**Finding a prescribed effective hole mass within crystals of space group P3m1**

Using SCAN in VASP 6.6.1, we calculate the effective hole mass of one candidate after another from 11 crystals of space group P3m1 until one comes within 0.04 mₑ of 0.51 mₑ.

For each candidate, the band gap is already known from previous calculations. These values are collected below.

| candidate | band gap (eV) |
|---|---|
| GaB2PN2 | 1.0 |
| YAlO3 | 3.5 |
| Mg2PI | 2.5 |
| Al2BP3 | 1.3 |
| Cd4Te3Se | 0.7 |
| Ga2BSbAs2 | 0.9 |
| InB2PN2 | 0.6 |
| Zr2Si3C5 | 1.1 |
| AlInP2 | 1.8 |
| InAlN2 | 1.3 |
| La2YScO6 | 4.0 |

Earlier results for crystals of space group P3m1 show that those with a larger band gap mostly have a larger effective hole mass. This guides the choice of the next candidate.

1. For the first candidate, Cd4Te3Se, the effective hole mass comes out at 0.21 mₑ.
2. The result is below the target. We therefore move to a larger band gap and take Zr2Si3C5 (1.1 eV), which gives 0.47 mₑ.

The result fits the target, so this is the crystal in question. In all, two runs were made.